The question here is which biaxial strain in the (001) plane gives Sc2TaVO8 (I-4) a minimum direct gap of 4.431 eV, within 0.005 eV, and we settled it with B3LYP calculations in the unnamed code. We took structures that had already been relaxed with r2SCAN. The available runs are restricted to -3, -2, -1 and 0 %, and intermediate settings were not computed.

The first run, at 0 %, gives 4.361 eV.

With the first run at an extreme setting giving too low a value, there was only one way to go, and -2 % was run next, giving 4.428 eV.

That is close enough to the target, 4.431 eV, and the search stops here after two runs.